Runs with PBE in VASP 6.6.1 determine at which thickness of a film with (110) faces the ionisation energy of InAs (zinc blende) equals 4.829 eV, within 0.009 eV. Only the settings 4.4, 8.7, 13.1 and 17.5 Å are available for runs.

Starting at 13.1 Å, the calculation gives 4.855 eV. The value lies above the target. A single run gives no direction, so we try 4.4 Å next and obtain 5.102 eV. Reversing the direction, we try 17.5 Å and get 4.832 eV. The result matches the target of 4.829 eV within the tolerance, and the search stops after three runs.